## Finding the shear strain between [001] and [110] that gives TiFe2Sn (Heusler) the wanted mean nearest-neighbour distance

Target for TiFe2Sn (Heusler): a mean nearest-neighbour distance of 2.601 Å, within 0.002 Å. I change the shear strain between [001] and [110] and calculate each setting with PBE in GPAW. The settings open to me are 0, +1.12, +2.25 and +3.38 %, and nothing else.

I started at +2.25 % and got 2.585 Å. Below target. One run is not enough to choose a direction, so next is 0 %, giving 2.616 Å. A straight line through the last two runs reaches the target at about +1.1 %. The nearest setting available is +1.12 %, which gives 2.601 Å. Good enough: the result is within tolerance, and I made three runs in total.